### ScAlGa2O6 (R3): the biaxial strain in the (0001) plane needed for a wanted volume per atom

At which biaxial strain in the (0001) plane does the volume per atom of ScAlGa2O6 (R3) reach 9.61 Å³, within 0.02 Å³? I answer this with PBEsol calculations in VASP 6.6.1. I can run calculations only at the following settings: -3, -2, -1 and 0 %.

Run one, at 0 %: 9.84 Å³. The value so far is too high. Since stretching a crystal usually gives it more volume, I moved to -1 %, which gives 9.72 Å³. A linear estimate from the two latest runs gives about -1.9 %. The closest setting I can use is -2 %. It gives 9.60 Å³. This meets the target within the tolerance, which ends the search after three runs.

Table of runs, in order of execution:

| strain (%) | volume per atom (Å³) |
|---|---|
| 0 | 9.84 |
| -1 | 9.72 |
| -2 | 9.60 |